Sought is the one among 13 crystals that contain lanthanum whose bulk modulus equals 73.5 GPa within 4.0 GPa. Each candidate is calculated in turn with MACE-MPA-0 using MACE. From earlier calculations, the formation energy of every candidate is already known, as listed below.

| candidate | structure | formation energy (eV/atom) |
|---|---|---|
| KLaSn2O6 | Pmm2 | -2.270 |
| LaLuSc2O6 | P-3m1 | -3.663 |
| LaPb3 | Cu3Au type | -0.453 |
| LaIn2BiO6 | P-3m1 | -2.093 |
| LaCeO3 | P3m1 | -3.509 |
| KLaSn2O6 | P4/mmm | -2.270 |
| LaZn3O4 | P-43m | -1.872 |
| LaSc2S4Br | P4/mmm | -1.901 |
| RbLaAu4O8 | I-4 | -1.084 |
| LaAuS2 | Pnnm | -1.416 |
| Ba2LaInCu2O7 | Pmm2 | -2.094 |
| La2Br3Cl3 | P-6 | -2.388 |
| La2TiPbO6 | R-3 | -2.959 |

Guiding the choice is a trend seen in earlier results for crystals that contain lanthanum: a higher formation energy mostly goes with a lower bulk modulus.

1. For LaLuSc2O6, the first candidate, the result is 143.9 GPa.
2. For LaZn3O4, chosen for its higher formation energy of -1.872 eV/atom after a result that was too high, the calculation gives 99.8 GPa.
3. According to a straight line through the last two results, the target corresponds to a formation energy near -0.804 eV/atom. RbLaAu4O8, whose formation energy of -1.084 eV/atom is closest among those left, yields 88.3 GPa.
4. The next candidate, LaPb3, has a higher formation energy (-0.453 eV/atom), as the last result was too high. It gives 49.9 GPa.

After four runs, the search ends without a match. The results and the guiding rule place the formation energy of the wanted crystal between -1.084 eV/atom and -0.453 eV/atom, but no candidate not yet tried lies in that interval. Closest result: RbLaAu4O8, with 88.3 GPa.